# Finding the strain along [110] under uniaxial stress that gives PbCl2 (fluorite) a wanted uniaxial stress

We want the uniaxial stress of PbCl2 (fluorite) to be 0.8 GPa, within 0.1 GPa, and vary the strain along [110] under uniaxial stress to get there. The calculations use r2SCAN in VASP 6.6.1. The calculations are limited to -3, -1.5, +1.5 and +3 %, and no other settings are possible.

At +1.5 % the result is 0.4 GPa.

So far the result is too low. From physics we know that more stretching needs more tensile stress. Following that, the next run is at +3 %, which gives 0.8 GPa. That is close enough to the target 0.8 GPa, and the search ends after two runs.